Target band gap for ZnSnO3 (R-3): a search over thickness of a film with (0001) faces

The question addressed is which thickness of a film with (0001) faces gives ZnSnO3 (R-3) a band gap of 2.42 eV to within 0.04 eV. The answer comes from a series of PBE calculations in Quantum ESPRESSO. The available settings are 4.8, 9.5, 14.3 and 19.1 Å, and runs at any other setting are not possible.

The first run, at 19.1 Å, gives 1.61 eV. With the starting setting at the edge of what is available and its result below the target, the search can only proceed in one direction. It moves to 14.3 Å, where the calculation returns 1.73 eV.

The last step moved the value in the right direction but not far enough, so the next run goes further, to 9.5 Å, and gives 1.97 eV. The direction of the last step was right but its size was too small, so 4.8 Å is tried next and gives 2.39 eV. This meets the target within the allowed tolerance, and the search ends with four runs in total.